Among 10 crystals that contain oxygen, we look for one that reaches a minimum direct gap of 5.05 eV, within 0.10 eV, calculating each candidate with PBE+D3(BJ) in CP2K 2026.2. We know the mean nearest-neighbour distance of each candidate from earlier calculations, and the table shows these values.

```json
[
  {"candidate": "SnTeO4 (Cmmm)", "mean nearest-neighbour distance (Å)": 2.123},
  {"candidate": "AlHO2 (Pmmn)", "mean nearest-neighbour distance (Å)": 1.432},
  {"candidate": "NaNO2 (Imm2)", "mean nearest-neighbour distance (Å)": 1.575},
  {"candidate": "Ga2O3 (C2/m)", "mean nearest-neighbour distance (Å)": 1.888},
  {"candidate": "BAsO4 (I-4)", "mean nearest-neighbour distance (Å)": 1.521},
  {"candidate": "K3IO (Pm-3m)", "mean nearest-neighbour distance (Å)": 2.858},
  {"candidate": "ZnO (P4_2/mnm)", "mean nearest-neighbour distance (Å)": 1.960},
  {"candidate": "Bi4S3O3 (C2)", "mean nearest-neighbour distance (Å)": 2.422},
  {"candidate": "HgBiO2 (C2/m)", "mean nearest-neighbour distance (Å)": 2.242},
  {"candidate": "AlGaIn2O6 (Cm)", "mean nearest-neighbour distance (Å)": 1.943}
]
```

Earlier results for crystals that contain oxygen show that those with a larger mean nearest-neighbour distance mostly have a smaller minimum direct gap, and this guides the choice of the next candidate. A first calculation for NaNO2 yields 2.62 eV. Since the value is too low, we choose AlHO2, with a smaller mean nearest-neighbour distance of 1.432 Å. The calculation gives 5.10 eV. So the search ends here, with the crystal it looks for.